The target is a maximum atomic spin moment of 3.465 μB for Ba2TaFeO6 (P4/mmm), within 0.006 μB, and the setting to find is the strain along [100] under uniaxial stress. The runs used PBE in GPAW 26.7.0. Runs are possible only at -2.4, -1.2, 0, +1.2 and +2.4 %.

At 0 %, the first run gives 3.559 μB. The value lies above the target. To learn which way to go, a second run was made at +2.4 %, giving 3.578 μB.

That moved away from the target. Going to the other side, at -2.4 %, gives 3.466 μB. This meets the target of 3.465 μB within the tolerance, and the search stops after three runs.